For 10 crystals of space group I-42d, the aim is to find one with a band gap of 1.091 eV (tolerance 0.100 eV). The band gap was obtained one candidate at a time, using SG4 in VASP. Earlier calculations provide mean nearest-neighbour distance for all candidates, as summarised below.

```
candidate	mean nearest-neighbour distance (Å)
SiO2	1.6173
Mg2GeO4	1.8238
MgGeN2	1.9210
MgGeSb2	2.6816
InCuSe2	2.4494
CdPbAs2	2.6543
MgGeP2	2.3730
ScCuSe2	2.4462
CdPbP2	2.5643
MgGeBi2	2.7679
```

Since earlier results for crystals of space group I-42d show that a smaller band gap is mostly found together with a larger mean nearest-neighbour distance, the candidates were chosen accordingly.

Starting with SiO2, a value of 5.954 eV is found. To bring the result down, CdPbP2 was tried, having a larger mean nearest-neighbour distance of 2.5643 Å. It gives 0.000 eV. Taking the last two results as a straight line, the target corresponds to a mean nearest-neighbour distance of roughly 2.3908 Å. MgGeP2 (2.3730 Å) is the nearest remaining candidate, and 1.193 eV is obtained for it. The linear estimate based on the last two points gives a mean nearest-neighbour distance of about 2.3894 Å. Among the candidates not yet calculated, ScCuSe2 is closest at 2.4462 Å. It gives 1.052 eV. The search therefore stops here, since this is the crystal that was sought.